Finding a wanted electron affinity within films that contain aluminium

The target was an electron affinity of 5.1 eV, within 0.1 eV, among 11 films that contain aluminium. Calculations used PBE+D3(BJ) in Quantum ESPRESSO, one candidate at a time. The crystal structures had been relaxed with PBE before these calculations.

The table below records the band gap of each candidate, taken from earlier calculations.

```
candidate,crystal structure,film,band gap (eV)
Al5As3P2(11-20),R3m,8.0 Å,1.24
Al4AsP3(11-20),R3m,5.9 Å,0.38
Al2Ga2SbP2N(11-20),–,"8 Å, N at the surface",1.30
AlGa2SbPN(010),–,"7 Å, Sb at the surface",1.50
Al2O3(0001),R-3c,8.7 Å,4.67
AlGaPN(11-20),P3m1,7.0 Å,1.46
AlGa2P2N(010),–,"7 Å, P at the surface",1.74
Al3As2P(11-20),P3m1,8.0 Å,1.22
AlPO4(001),P2_1,9.0 Å,3.73
AlB2N3(100),I-4m2,8.2 Å,1.58
AlCuTe2(110),I-42d,10.8 Å,0.94
```

Among films that contain aluminium, a larger band gap had mostly gone with a smaller electron affinity in earlier results. The search used this as a guide, within films that contain aluminium only. The first candidate was AlCuTe2(110), with a calculated electron affinity of 4.1 eV. Since the value fell short of the target, Al4AsP3(11-20) was chosen for its smaller band gap of 0.38 eV. Its result was 5.1 eV. Target met by Al4AsP3(11-20): 5.1 eV, after two runs.